We want to find which of 9 crystals that contain boron has a formation energy of -0.407 eV/atom, within 0.060 eV/atom. We calculate the formation energy for one candidate at a time with r2SCAN in VASP.

Earlier calculations supply the mean nearest-neighbour distance for all candidates, and I list them here.

```
candidate	mean nearest-neighbour distance (Å)
Al3B2As2P3 (R3m)	2.1820
Al2GaB3As6 (P3m1)	2.2000
LuYB4C4 (P4/m)	1.7442
Ni3B (Pnma)	2.0092
VWB4 (Pmma)	1.9320
B2SbAs (P-4m2)	2.1486
InBN2 (R3m)	1.7041
AgBO2 (I-42d)	1.7274
B2O3 (P3_121)	1.3680
```

Earlier results for crystals that contain boron show that those with a larger mean nearest-neighbour distance mostly have a higher formation energy. I use this to guide the choice.

The search opens with Al2GaB3As6, which gives -0.093 eV/atom. Because the result is too high, we move to a smaller mean nearest-neighbour distance and choose B2SbAs (2.1486 Å). Its result is 0.175 eV/atom. The result for B2SbAs moves away from the target, against the rule of thumb, so the mean nearest-neighbour distance is not all that counts. We continue the search. Since the last value is too high, the next candidate is VWB4, with a smaller mean nearest-neighbour distance of 1.9320 Å. We obtain -0.395 eV/atom. This matches -0.407 eV/atom within the tolerance, so the search ends here after three runs.